Selecting one of the films that contain sulfur by its ionisation energy

To find which of 15 films that contain sulfur has an ionisation energy of 4.1 eV within 0.1 eV, I calculated the candidates one by one with PBE in GPAW 26.7.0.

The table below gives the mean nearest-neighbour distance of every candidate, taken from earlier calculations.

| candidate | crystal structure | film | mean nearest-neighbour distance (Å) |
|---|---|---|---|
| Zn2SeS(10-10) | P6_3mc | 10.3 Å | 2.333 |
| GeSnTeS(010) | Cm | 4.2 Å | 2.613 |
| MgMnS2(010) | Cm | 7.3 Å | 2.405 |
| Na3AsS4(001) | P-42_1c | 10.8 Å | 2.457 |
| Al4TeC2S(11-20) | – | 7 Å, S at the surface | 2.047 |
| CdSO4(100) | Pmn2_1 | 9.9 Å | 1.623 |
| NaS2(110) | I-42d | 6.9 Å | 2.312 |
| CdS(110) | zinc blende | 4.2 Å | 2.473 |
| SnS(010) | Pnma | 8.0 Å | 2.561 |
| Na2SO4(001) | Fddd | 12.5 Å | 1.747 |
| ZnS(10-10) | wurtzite | 10.0 Å | 2.296 |
| SnS2(001) | Fd-3m | 5.3 Å | 2.494 |
| NaBiS2(100) | Fdd2 | 10.2 Å | 2.683 |
| RbYS2(11-20) | R-3m | 6.1 Å | 2.825 |
| SiS2(110) | I-42d | 10.0 Å | 2.099 |

Among films that contain sulfur, a larger mean nearest-neighbour distance has mostly gone with a lower ionisation energy in earlier results, and I chose candidates accordingly.

1. For the first candidate, MgMnS2(010), the calculation gives 5.1 eV.
2. To bring the result down, I turned to RbYS2(11-20), which has a larger mean nearest-neighbour distance of 2.825 Å. Its result is 4.1 eV.

The search therefore ends here, with this crystal as the one sought.